The following runs, performed with PBEsol in VASP, seek the share of Sn replaced by Si that brings the maximum zone-centre vibration frequency of SnO2 (rutile) to 791.5 cm⁻¹, with a tolerance of 10.0 cm⁻¹. Calculations are available only at the following settings: 0, 25, 50, 75 and 100 %.

A first calculation at 0 % returns 733.3 cm⁻¹.

At the extreme setting used first, the value was too low. This leaves only the settings on one side to be tried. The run at 25 % gives 797.2 cm⁻¹. This is close enough to the target of 791.5 cm⁻¹ to satisfy the tolerance. The search therefore ends, having required two runs.